# Tuning the density of ZrHfO4 (P-4m2) through the biaxial strain in the (001) plane

Question: at which biaxial strain in the (001) plane does the density of ZrHfO4 (P-4m2) reach 8.18 g/cm³, within 0.03 g/cm³? Calculations with PBEsol in ABINIT 10.8.3 answer it. Runs are possible only at -2, -1, 0, +1 and +2 %.

At 0 %, the first run gives 8.44 g/cm³. Stretching a crystal usually lowers its density. With the current value too high, the next setting is +1 %, which yields 8.30 g/cm³. From the last two runs, a straight line points to about +1.9 %. Running at the nearest setting, +2 %, gives 8.17 g/cm³. This meets the target of 8.18 g/cm³ within tolerance, and no further runs are needed.

In order of execution, the runs described above were:

```
strain (%)  density (g/cm³)
0                      8.44
1                      8.30
2                      8.17
```